At what biaxial strain in the (0001) plane does the volume per atom of ZrHf4NbN6 (P3m1) reach 12.011 Å³, to within 0.040 Å³? We answer this with calculations using PET-OMat-S in UPET. Only the settings -3, -1.5, 0, +1.5 and +3 % are open to calculation, so the search proceeds over this list alone.

The first run, at +1.5 %, gives 11.815 Å³. So far the value is too low. Since stretching a crystal usually gives it more volume, the next setting should lie on the side that corrects this, and we therefore try +3 %, which gives 12.010 Å³. The result is within the tolerance of the target, so we stop here, having made two runs.